**The formation energy of crystals of four elements and the search for a target value**

We look among 12 crystals of four elements for a formation energy of -3.122 eV/atom within 0.100 eV/atom, calculating one candidate after another with SevenNet-l3i5 in SevenNet.

From earlier calculations, the candidates have the following mean nearest-neighbour distances.

```
candidate	mean nearest-neighbour distance (Å)
YAl2GaN4 (P2/m)	2.09
Na3Ta2NbO9 (P-3m1)	2.16
CoNiRuSi6 (P3m1)	2.32
HfTiNiSi2 (I-4m2)	2.49
NiPt7Si4Ge4 (Pm)	2.44
Nb3Al2W3C4 (P3m1)	2.25
GaCdSbSe (R3m)	2.60
Al2Mo4CN (P-3m1)	2.29
MgZn2Cd3O6 (P3m1)	2.08
BaSrTi2O6 (Cm)	2.05
Pb8Te3Se3S2 (Pmm2)	2.99
CaHf2PbO6 (Amm2)	2.13
```

The choice is guided by earlier results for crystals of four elements: a larger mean nearest-neighbour distance mostly means a higher formation energy. The first candidate is Na3Ta2NbO9, with a formation energy of -2.555 eV/atom. To come down, the search turns to a smaller mean nearest-neighbour distance: BaSrTi2O6 (mean nearest-neighbour distance 2.05 Å) yields -3.118 eV/atom. This crystal is therefore the answer, found after two runs.